Calculations with PBE, performed in VASP, are used to determine the strain along [001] under uniaxial stress at which Al4Ni3 (C2/m) attains a uniaxial stress of 0.195 GPa, within 0.050 GPa. Calculations can be carried out only at the following settings: -1, -0.5, +0.5 and +1 %.

The initial run is made at +1 % and gives 0.447 GPa. At this stage the result was too high. It is known that more stretching needs more tensile stress. Accordingly, the search moved to −0.5 %, where the calculated value was −0.214 GPa. A linear estimate from the last two runs places the target near +0.43 %. The closest available setting is +0.5 %, which gives 0.227 GPa. As this is within the tolerance of the target value, no further runs were made. The search required three runs.

All calculations described above are summarized below in chronological order.

| strain (%) | uniaxial stress (GPa) |
|---|---|
| 1 | 0.447 |
| −0.5 | −0.214 |
| 0.5 | 0.227 |